This section determines the biaxial strain in the (0001) plane at which CoAg3 (P-6m2) has a strain normal to the plane of -0.8 %, within 0.1 %, using MACE-MPA-0 in MACE. Runs are restricted to -2, -1, +1 and +2 %, and no intermediate settings can be computed.

The search begins at +2 %, which gives -1.4 %. So far the value is too low. Since a crystal that is stretched in a plane usually gets thinner across it, the next setting lies on the side that corrects this, and +1 % gives -0.7 %. This lies within the tolerance, and the search ends here. By interpolation, the value of exactly -0.8 % corresponds to about +1.14 %.